**Identification of a crystal with a given formation energy from among crystals of space group P4/m that contain carbon**

From 10 crystals of space group P4/m that contain carbon, a crystal is to be identified whose formation energy is −0.1142 eV/atom, within 0.0100 eV/atom. The formation energy is obtained one candidate at a time from PBEsol calculations in VASP 6.6.1.

Earlier calculations give the following values of volume per atom for the candidates.

| candidate | volume per atom (Å³) |
|---|---|
| CaMnB4C4 | 9.691 |
| CaTaB4C4 | 8.954 |
| LaScB4C4 | 10.261 |
| SrTiB4C4 | 9.706 |
| CaHfB4C4 | 9.295 |
| CaTiB4C4 | 9.067 |
| SrHfB4C4 | 9.842 |
| CaZrB4C4 | 9.434 |
| LaNdB4C4 | 11.031 |
| SrScB4C4 | 10.219 |

Among crystals of space group P4/m that contain carbon, the formation energy has in earlier results mostly fallen as the volume per atom rises, and the search is guided accordingly. The first crystal calculated is SrHfB4C4, with a result of −0.2531 eV/atom. As the value falls short of the target, the next candidate should have a smaller volume per atom. This is CaHfB4C4, at 9.295 Å³, which gives −0.3296 eV/atom. Against the rule of thumb, the result for CaHfB4C4 lies further from the target. Evidently the volume per atom does not account for everything, and the search goes on. Since the value is too low, a candidate with a smaller volume per atom is chosen, namely CaTaB4C4 (8.954 Å³). The calculation gives −0.1201 eV/atom. The result matches the target of −0.1142 eV/atom within the tolerance, so this crystal is the one looked for, found after three runs.